# Adjustment of pressure to reach a specified lattice parameter a for TiTaAl3Co3 (Pmm2)

The pressure required for the lattice parameter a of TiTaAl3Co3 (Pmm2) to reach 3.55 Å, within a tolerance of 0.01 Å, is located by a series of MACE-MPA-0 runs in MACE. Only the settings 0, 1.5, 3 and 4.5 GPa were accessible to the calculations.

A value of 3.59 Å results from the initial calculation at 0 GPa.

The value obtained so far was too high. Since pressure usually shortens the lattice parameters, the search was moved to 3 GPa, where 3.55 Å was obtained.

With this value, the target of 3.55 Å is reached within the tolerance after two runs, and the search was stopped.